At which biaxial strain in the (001) plane does the minimum direct gap of WMo2S6 (Cm) come to 0.75 eV, within 0.03 eV? Calculations with GFN1-xTB in tblite 0.8.0 are used to answer this. Calculations are available only at the following settings: -1.5, 0, +1.5 and +3 %.

The first run, at -1.5 %, gives 1.47 eV. The search proceeds to +1.5 % and obtains 0.97 eV. This follows from the first run, made at the edge of the range, having returned too high a value, which left only one side to explore. Drawing a straight line through the last two results gives about +2.8 % for the target. The run is made at +3 %, the nearest available setting, and yields 0.77 eV. This is within the tolerance, and the search ends after three runs.